Using PBE in GPAW 26.7.0, we calculate the minimum direct gap of 13 crystals of space group R32 one at a time until one comes to 1.399 eV, within 0.100 eV.

For reference, the table below lists the volume per atom of every candidate, taken from earlier calculations.

\begin{tabular}{lr}
\hline
candidate & volume per atom (Å³) \\
\hline
LaLuAl2O6 & 10.786 \\
GaInS3 & 20.783 \\
CaHfAl2O6 & 10.138 \\
MgSnO3 & 11.620 \\
MgZrAl2O6 & 9.720 \\
SrZrAl2O6 & 10.568 \\
BaSnO3 & 16.517 \\
BaZrAl2O6 & 11.216 \\
LiTa2AgO6 & 11.805 \\
ZrAl2PbO6 & 10.803 \\
CaZrAl2O6 & 10.162 \\
NaLiTa2O6 & 11.632 \\
LaIn2BO6 & 13.112 \\
\hline
\end{tabular}

Earlier results for crystals of space group R32 show that those with a larger volume per atom mostly have a smaller minimum direct gap. This guides the choice of the next candidate.

The first candidate is SrZrAl2O6, with a minimum direct gap of 3.506 eV.

Too high. The next candidate, BaSnO3, has a larger volume per atom (16.517 Å³) and gives 1.415 eV.

This is the crystal we were looking for, and the search ends here.